Choosing the pressure for a wanted lattice parameter a of Ba2Hf2Te3Se3 (P-6m2)

Aim: find the pressure at which Ba2Hf2Te3Se3 (P-6m2) has a lattice parameter a of 7.57 Å, within 0.01 Å, using SevenNet-l3i5 in SevenNet. Settings are limited to 0, 1, 2, 3 and 4 GPa.

The first run, at 0 GPa, gives 7.60 Å. Pressure usually shortens the lattice parameters. With the current value too high, the next setting is 1 GPa, which yields 7.53 Å. The results for 0 GPa and 1 GPa lie on either side of the target 7.57 Å, but neither is within tolerance. The closest is 0 GPa at 7.60 Å. A straight line between the two results reaches the target at about 0.4 GPa.